### Finding a wanted minimum direct gap among crystals of two elements

In this section I look among 11 crystals of two elements for one whose minimum direct gap is 4.36 eV, to within 0.10 eV. Each candidate was calculated in turn with PBE0, using VASP 6.6.1. The atomic positions and cell shapes are those obtained by an earlier relaxation with PBEsol.

To guide the search, I use the mean atomic mass, which is known for all candidates and given below.

```
candidate    structure  mean atomic mass (u)
Si7Ge             Amm2                 33.65
FeSe2             Pnnm                 71.26
BP         zinc blende                 20.89
Zr3N4            I-43d                 47.10
SiO2          fluorite                 20.03
InAs          wurtzite                 94.87
Ge3N4           P6_3/m                 39.13
BiF3         ReO3 type                 66.49
CdS           wurtzite                 72.23
GaP        zinc blende                 50.35
MgH2            rutile                  8.77
```

My choice is guided by earlier results for crystals of two elements, in which those with a higher mean atomic mass mostly show a smaller minimum direct gap.

1. A first calculation, for GaP, gives 3.59 eV.
2. The result is below the target. Moving to a lower mean atomic mass, I took Ge3N4, at 39.13 u, which gives 4.43 eV.

With this, I have found the crystal sought. The search took two runs.